To find the strain along [110] under uniaxial stress at which TiO2 (I4_1/amd) has a transverse strain of −0.542 % (within 0.080 %), I did a series of Buckingham runs with LAMMPS. We can run at -2, -1, +1 and +2 %, but not at anything in between or beyond those.

The first run, at −1 %, gave 0.411 %. So far the value had come out too high. As a crystal that is stretched in one direction usually shrinks across it, the sensible next step was +2 %, and that run gave −0.788 %. Drawing a straight line through the last two results gives about +1.4 % for the target. The closest setting I could use was +1 %, and there the result was −0.400 %. So the search ends without a match. The target, −0.542 %, falls between the results for the neighbouring settings +1 % and +2 %, and neither is within the tolerance. The closest result is −0.400 %, for +1 %. On a straight line between the two, the target would be met at about +1.4 %.